For Ge2Sb2Te5 (Cm), the mean nearest-neighbour distance depends on share of Sb replaced by Bi. The aim is a value of 2.859 Å, within 0.002 Å. The calculations are done with MACE-MPA-0 in MACE 0.3.16. The settings at which a calculation may be performed are restricted to 0, 25, 50, 75 and 100 %.

At 0 %, the first run yields 2.847 Å. The first run used a setting at one end of the range. Its result was too low. Only settings on one side remain. The next run uses 25 %. It gives 2.853 Å.

A linear estimate puts the target near 50 %. The nearest setting available is 50 %. There the result is 2.859 Å. The value is close enough to the target. No further runs are needed.

Here are all the runs described above. They are listed in the order they were made.

\begin{tabular}{lr}
\hline
share replaced (\%) & mean nearest-neighbour distance (Å) \\
\hline
0 & 2.847 \\
25 & 2.853 \\
50 & 2.859 \\
\hline
\end{tabular}